For Y2C3N6 (C2/m), the biaxial strain in the (001) plane is sought at which the strain normal to the plane equals -0.76 % to within 0.08 %. The calculations employ PET-OMat-S and were run in UPET. Calculations can be carried out only at the following settings: -2.4, -1.2, +1.2 and +2.4 %.

The initial run was made at -2.4 % and produced 0.86 %. Because a crystal that is stretched in a plane usually gets thinner across it, a value that is too high indicates which side of the range to pursue. The run at -1.2 % was chosen on that basis and yields 0.42 %. A straight line through the last two runs reaches the target at about +2.0 %. The nearest available setting is +2.4 %, which gave -0.80 %. This value agrees with the target of -0.76 % within the tolerance, and the search ends here.

The following table records each of these runs in the sequence in which it was performed.

```
strain (%),normal strain (%)
-2.4,0.86
-1.2,0.42
2.4,-0.80
```